## A target band gap among crystals that contain magnesium

To find which of 9 crystals that contain magnesium has a band gap of 2.10 eV within 0.20 eV, we run HSE06 calculations in VASP, one candidate at a time. The structures used here come from a prior relaxation with PBE.

The mean atomic mass is already known for each candidate and is listed below.

```
candidate           mean atomic mass (u)
MgO (wurtzite)                     20.15
MgZn2HgO4 (P3m1)                   52.46
MgMn3F8 (Immm)                     28.43
Mg3ZnO4 (Pm-3m)                    25.29
MgCdHg2Te3S (Pmm2)                119.09
MgZn2O3 (P3m1)                     33.84
MgPbS2 (R3m)                       73.91
MgIn2S4 (spinel)                   54.60
YbMg2BiSb (P3m1)                  110.48
```

The choice is guided by earlier results for crystals that contain magnesium: those whose mean atomic mass is higher mostly have a band gap that is smaller. The first candidate is MgCdHg2Te3S, with a band gap of 0.73 eV. The last result is too low, which points to a crystal with a lower mean atomic mass. For MgPbS2, with 73.91 u, we get 1.99 eV. That settles it: this is the crystal the search set out to find.